Using VASP 6.6.1 with PBEsol+D3(BJ), the search determines the number of layers at which the ionisation energy of GaSe (P-6m2) equals 5.186 eV, within a tolerance of 0.030 eV. These calculations start from structures relaxed in a preceding step with PBE+D3(BJ). The available settings are 1, 2, 3 and 4 layers, and runs at any other setting are not possible.

A first calculation at 3 layers yields 5.318 eV.

This is too high, and a single run does not show which way the setting should move, so a second run follows at 4 layers. It gives 5.205 eV.

This meets the target within the allowed tolerance, and the search ends with two runs in total.